We now ask which of 15 crystals of space group Cmcm that contain oxygen has a Young's modulus of 64.9 GPa, within 5.0 GPa. The Young's modulus is calculated with PBEsol in VASP, one candidate at a time. The following table gives the formation energy for each candidate, as obtained in earlier calculations.

| candidate | formation energy (eV/atom) |
|---|---|
| CsLiO | -1.370 |
| MgMoO4 | -2.371 |
| VZnO3 | -2.033 |
| MgWO4 | -2.430 |
| MgHf2O5 | -3.427 |
| BaSO4 | -2.359 |
| SnSbClO2 | -1.333 |
| Li4SnO4 | -1.928 |
| MgVO3 | -2.610 |
| WO3 | -2.210 |
| VInO4 | -2.121 |
| VAlO4 | -2.693 |
| Ag2SiO3 | -1.421 |
| MgSO4 | -2.080 |
| CdSO4 | -1.454 |

To choose among the candidates, we use a trend seen in earlier results for crystals of space group Cmcm that contain oxygen: those with a higher formation energy mostly show a lower Young's modulus.

We start the search with VZnO3 and obtain 78.5 GPa. That lies above the target, so we look for a higher formation energy. The choice is Li4SnO4, whose formation energy is -1.928 eV/atom, and the result is 107.0 GPa. The calculation for Li4SnO4 moved away from the target. This shows that the formation energy is not the only thing that counts, and we continue. Since the value is too high, the next candidate should have a higher formation energy. We take CdSO4, with -1.454 eV/atom, which gives 72.1 GPa. From a linear estimate based on the last two runs, the target should lie at a formation energy near -1.356 eV/atom. The closest candidate left is CsLiO, with -1.370 eV/atom. Its result is 13.1 GPa. That lies below the target, so we look for a lower formation energy. The choice is Ag2SiO3, whose formation energy is -1.421 eV/atom, and the result is 62.0 GPa. Since this falls within the tolerance, this crystal is the answer, found after five runs.